Which of 11 crystals of three elements has a transverse speed of sound of 1.8 km/s, within 0.1 km/s? We calculate the transverse speed of sound one candidate at a time with PBEsol in the unnamed plane-wave code. Below is the volume per atom of each candidate, as obtained in earlier calculations.

\begin{tabular}{lr}
\hline
candidate & volume per atom (Å³) \\
\hline
CsCr2P2 (I4/mmm) & 22.26 \\
Cd8CuPt3 (Pm-3m) & 20.74 \\
La3GaO (Pm-3m) & 24.12 \\
Zr3Si3N8 (P-6) & 13.50 \\
AlCo2W (P4/mmm) & 11.93 \\
HfMoSi4 (P4/mmm) & 14.44 \\
VWO4 (I-4m2) & 10.18 \\
Ce3HfO8 (C2/m) & 12.49 \\
VCo2Si2 (I4/mmm) & 12.04 \\
In2BiAs (I-42d) & 32.66 \\
NaSbTe2 (R-3m) & 30.89 \\
\hline
\end{tabular}

Candidates are chosen using a trend seen in earlier results for crystals of three elements. Those with a larger volume per atom mostly show a lower transverse speed of sound.

The first candidate is VCo2Si2, and its transverse speed of sound comes out as 3.6 km/s.

This is too high, so the next candidate has a larger volume per atom: La3GaO, with 24.12 Å³. It gives 2.3 km/s.

From the last two results, a linear estimate points to a volume per atom of roughly 28.77 Å³. Among those left, NaSbTe2 is closest with 30.89 Å³. It returns 1.8 km/s.

The result is close enough to 1.8 km/s, and this crystal completes the search.